For TaNb3P4 (C2), we seek the biaxial strain in the (001) plane that brings the density to 7.979 g/cm³, allowing a deviation of 0.040 g/cm³. The values come from unnamed-code calculations with PBEsol. Calculations are available at -3, -1.5, 0, +1.5 and +3 % and at no other settings.

Starting at 0 % gives a value of 7.800 g/cm³. The value so far is too low. Since stretching a crystal usually lowers its density, the next setting is −3 %, which gives 8.181 g/cm³. A linear estimate from the last two results puts the target near −1.4 %. The closest setting that can be used is −1.5 %, where the result is 7.987 g/cm³. This meets the target: at −1.5 %, the value is 7.987 g/cm³, after three runs in total.